**Controlling the volume per atom of GaRu (CsCl type) with the biaxial strain in the (110) plane**

Our aim is a volume per atom of 13.2 Å³ for GaRu (CsCl type), within 0.1 Å³, by choosing the biaxial strain in the (110) plane. We find the right setting through PBEsol calculations done with the unnamed plane-wave code. Only the following settings can be computed: -1, 0, +1 and +2 %.

At 0 %, the first calculation yields 13.4 Å³. The result is too high. Physics helps with the next choice here: stretching a crystal usually gives it more volume. Following this, we move to -1 %, which gives 13.2 Å³. This is within the tolerance, so the search ends here.